### Adjusting pressure to reach a chosen maximum zone-centre phonon frequency without LO shift for GaInAs2 (P-4m2)

For GaInAs2 (P-4m2), at which pressure does the maximum zone-centre phonon frequency without LO shift come to 258.3 cm⁻¹ within 2.0 cm⁻¹? This is settled by PBEsol calculations in GPAW. We can run at 0, 1.5, 3, 4.5 and 6 GPa and at no other settings.

First run at 4.5 GPa: 270.4 cm⁻¹. Too high so far. A second run at 1.5 GPa is needed to see which way to move. Result: 252.7 cm⁻¹. The last two runs, joined by a straight line, point to roughly 2.4 GPa. Running at 3 GPa, the nearest available, gives 262.3 cm⁻¹. Neither 1.5 GPa nor 3 GPa is close enough, although 258.3 cm⁻¹ lies between their results and no setting exists in between. The nearer of the two is 3 GPa, at 262.3 cm⁻¹. A linear estimate gives roughly 2.4 GPa for the target.